The ionisation energy of Tl2O (R-3m) depends on the number of layers. Which number of layers gives 5.040 eV, within 0.006 eV? LDA calculations in Quantum ESPRESSO 7.5 are used to find out. Relaxation of the structures was done earlier, with r2SCAN+D3(BJ). Runs are available only at 1, 2, 3 and 4 layers.

The search starts at 1 layer. The result is 5.117 eV. The first run sat at an extreme setting and came out too high. That leaves settings on one side only. 2 layers is next. It gives 5.058 eV.

That step was too small. The next run goes further, to 4 layers. It gives 5.003 eV. The results at 2 layers and 4 layers bracket the target. The next run is at 3 layers, which lies between. Result: 5.042 eV. That is close enough to 5.040 eV. Search done after four runs.